The task is to find the biaxial strain in the (0001) plane at which the volume per atom of NbVW2S8 (P3m1) reaches 17.911 Å³, to within 0.030 Å³. Calculations with PBE+D3(BJ) in VASP are used to answer it. Runs are limited to 0, +0.75, +1.5 and +2.25 %, and no intermediate settings are available.

Starting at 0 %, the value obtained is 17.474 Å³.

It is known that stretching a crystal usually gives it more volume. As the present value is too low, the next run uses +0.75 %, which returns 17.701 Å³.

A straight line through the last two runs suggests +1.44 %. The nearest setting that can be used is +1.5 %, giving 17.926 Å³.

This meets the target of 17.911 Å³ within tolerance. The search is complete after three runs.

The runs described above are listed below in the order in which they were carried out.

```
strain (%)  volume per atom (Å³)
0                         17.474
0.75                      17.701
1.5                       17.926
```